The task: find the pressure at which BeO (wurtzite) has a volume per atom of 6.714 Å³, to within 0.020 Å³. Each run is a PBEsol calculation in Quantum ESPRESSO. Only the settings 0, 3, 6 and 12 GPa are available for runs.

Start with 0 GPa: the result is 6.880 Å³. So far the result is too high. We know that pressure lowers the volume per atom, so we move to 3 GPa and get 6.789 Å³. From the last two runs, a linear estimate puts the target at about 5.5 GPa. At 6 GPa, the nearest available setting, the result is 6.703 Å³. The result is within the tolerance, so no more runs are needed. The search took three runs.

The runs described above appear below in the same order as they were made.

```json
[
  {"pressure (GPa)": 0, "volume per atom (Å³)": 6.880},
  {"pressure (GPa)": 3, "volume per atom (Å³)": 6.789},
  {"pressure (GPa)": 6, "volume per atom (Å³)": 6.703}
]
```